Which of 8 crystals of space group I-42d has a volume per atom of 7.56 Å³ within 0.40 Å³? Candidates calculated in turn with PBE+D3(BJ) using VASP. Candidates with their known mean atomic mass:

```
candidate  mean atomic mass (u)
SiO2                       20.0
AgInTe2                   119.5
GaCuSe2                    72.8
CdSiP2                     50.6
CdGeAs2                    83.7
ZnSiP2                     38.9
CO2                        14.7
ZnGeP2                     50.0
```

Previous results for crystals of space group I-42d: higher mean atomic mass, mostly larger volume per atom. Used to order the candidates.

Start with ZnGeP2: 19.76 Å³. Above target. The next candidate, CO2, has a lower mean atomic mass of 14.7 u and returns 7.74 Å³. Accepted as the crystal looked for. Total: two runs.